**Finding a crystal with a set change in volume per atom among silver-doped crystals**

Candidates: 14 silver-doped crystals. Wanted: a change in volume per atom of 5.2 %, allowing 0.2 %. Each is calculated in turn with PBEsol in GPAW. From previous calculations, the distance to the site's neighbours of each candidate is as follows.

```
candidate  crystal structure                                                               defect  mean distance to neighbours (Å)
Cd3TeSe2              P6_3mc                                           Ag-doped, cell of 36 atoms                            2.613
ZnCdTe2                  R3m                                           Ag-doped, cell of 28 atoms                            2.735
SnPbTeS                  R3m                                           Ag-doped, cell of 28 atoms                            2.901
HfPdSi                  Pnma                                           Ag-doped, cell of 24 atoms                            2.835
ZnCdTeSe                P3m1                                           Ag-doped, cell of 32 atoms                            2.688
ZrPtGe          half-Heusler                                           Ag-doped, cell of 24 atoms                            2.684
MnS                     R-3m                                           Ag-doped, cell of 28 atoms                            2.636
Li5Tl2                  R-3m                                           Ag-doped, cell of 28 atoms                            3.027
Cu3Pt             Cu3Au type                                           Ag-doped, cell of 32 atoms                            2.659
AlRu               CsCl type                                           Ag-doped, cell of 32 atoms                            2.671
Al2Ru                 I4/mmm  Ag-doped, −0.5% biaxial strain in the (001) plane, cell of 27 atoms                            2.809
SiGeO4                  Cmmm                                           Ag-doped, cell of 24 atoms                            2.010
CsGeBr3                  R3m                                           Ag-doped, cell of 35 atoms                            2.772
GaCuSe2                I-42d                                           Ag-doped, cell of 32 atoms                            2.553
```

In earlier results for silver-doped crystals, a smaller change in volume per atom was mostly found together with a larger distance to the site's neighbours. This steers the choice.

1. Began with Ag-doped Cu3Pt and got 1.3 %.
2. The value is too low, so the next pick has a smaller distance to the site's neighbours. Ag-doped SiGeO4, with 2.010 Å, gives 5.3 %.

This is the crystal sought (target 5.2 %). Search stopped after two runs.